At which biaxial strain in the (100) plane does the strain normal to the plane of GaCdPd10As2 (Pmmm) reach −0.65 %, within 0.10 %? I answer this with r2SCAN calculations in VASP 6.6.1. Available settings: -1, -0.5, +0.5 and +1 %. Calculations at other settings are not possible.

I start at +1 % and obtain −1.21 %.

My current result is too low, and a crystal that is stretched in a plane usually gets thinner across it. I therefore chose −0.5 % and obtained 0.62 %.

A linear estimate from the two latest runs gives about +0.54 %. The closest setting I can use is +0.5 %. It gives −0.61 %.

This meets the target within the tolerance, which ends the search after three runs.